At what biaxial strain in the (0001) plane does the volume per atom of AlGaInSb3 (P3m1) reach 32.042 Å³, to within 0.030 Å³? Calculations with PBEsol in CP2K 2026.2 answer the question. The choice is limited, as the calculations can be carried out only at 0, +0.5, +1 and +1.5 %.

At +0.5 %, the starting point, the result is 31.831 Å³.

Because stretching a crystal usually gives it more volume, a value that is too low points towards +1 %. Running that setting yields 32.031 Å³. That lies within the tolerance, and no further runs are needed.